At which strain along [110] under uniaxial stress does the band gap of BaSnO3 (cubic perovskite) reach 0.917 eV, within 0.010 eV? Calculations with PBEsol in GPAW 26.7.0 answer this. Runs are possible only at -1.5, -0.75, 0, +0.75 and +1.5 %.

The first run is at 0 % and gives 0.846 eV.

The value is too low. A single run gives no direction, so the next try is at -0.75 %. The result is 0.888 eV.

The linear estimate from the last two runs is about -1.27 %. The next run uses the nearest available setting, -1.5 %, and gives 0.923 eV.

This matches the target of 0.917 eV within the tolerance. The search stops here.